We ask at which biaxial strain in its plane the mean nearest-neighbour distance of HfTe5 (single layer) reaches 2.8848 Å within 0.0005 Å, and answer this with PET-MAD-S 1.6 calculations in UPET. We compute this quantity only at -1.5, 0, +1.5 and +3 %.

The first run, at 0 %, gives 2.8807 Å.

So far the value is too low. The known trend that stretching a crystal usually moves its atoms apart points toward +1.5 %, and the run there produces 2.8850 Å. With this value inside the tolerance around the target of 2.8848 Å, the search concludes.